**Screening of crystals of space group P6_3/mmc for a target mean nearest-neighbour distance**

Among 15 crystals of space group P6_3/mmc, a crystal with a mean nearest-neighbour distance of 2.4900 Å (tolerance 0.0200 Å) is sought. Candidates are calculated one after the other with SevenNet-0 using SevenNet 0.13.0.

The following table gives the mean atomic mass, already known, for every candidate.

```
candidate  mean atomic mass (u)
Ge                        72.63
KSmO2                     55.36
NdAuPb                   182.80
In3Co                    100.85
LiTaO2                    54.97
BaCuO3                    49.77
KLiSe2                    51.00
SrHfO3                    62.82
ScN                       29.48
AlInCd2O5                 49.62
V2Cu3Sb4                  86.62
Ca3BPO3                   26.25
CaCuP                     44.87
Ir2Si                    137.51
SiGe                      50.36
```

For crystals of space group P6_3/mmc, a larger mean nearest-neighbour distance has mostly been found together with a higher mean atomic mass in earlier results, and candidates are chosen on this basis.

For BaCuO3, the first candidate, a mean nearest-neighbour distance of 2.1255 Å is calculated.

Too low a value calls for a higher mean atomic mass, and In3Co, with 100.85 u, is calculated next, yielding 2.6618 Å.

By a straight line through the last two points, the target lies near a mean atomic mass of 84.49 u. V2Cu3Sb4, with 86.62 u, comes closest and gives 2.6306 Å.

Too high a value calls for a lower mean atomic mass, and SrHfO3, with 62.82 u, is calculated next, yielding 2.1813 Å.

A straight line through the last two results puts the target at a mean atomic mass of about 79.17 u. Of the candidates left, Ge comes nearest, at 72.63 u. It gives 2.4899 Å.

This crystal is accordingly taken as the one that was looked for, and no further crystals are examined.